Sought is the pressure at which Al2Cu (antifluorite) has a Fermi velocity of 11.502 ×10⁵ m/s (within 0.007 ×10⁵ m/s). Calculations with WC in Elk are used for this. The calculations were done on structures that had previously been relaxed with PBEsol. Only the settings 0, 5, 10 and 20 GPa can be used for the runs.

The search is started at 0 GPa, where 11.432 ×10⁵ m/s results. Too low a value was returned by the first run, made at an extreme setting. This left settings on a single side, of which 5 GPa was taken next. It gave 11.467 ×10⁵ m/s. Linear estimation from the last two runs points to about 10.0 GPa, so 10 GPa is used as the nearest setting. This yields 11.502 ×10⁵ m/s. Since the tolerance is satisfied, the search stops at this point, after three runs.